Minimum direct gap of MgO (rock salt) as a function of pressure

This search varies the pressure for MgO (rock salt). The target is a minimum direct gap of 4.93 eV, give or take 0.02 eV. The calculations use WC in FLEUR MaX-R8.1. Before these calculations, the structures had been relaxed with r2SCAN. We can run at 0, 1.5, 3 and 6 GPa. No other settings are possible.

At 0 GPa, the first run yields 4.78 eV. The first run at an extreme setting gave a value that was too low. This leaves settings on one side only. We therefore try 1.5 GPa. The result is 4.86 eV. By a linear estimate, the target lies at about 2.8 GPa. The next run is at 3 GPa, the nearest available setting. It yields 4.94 eV. The tolerance is met, so the search ends. It took three runs in total.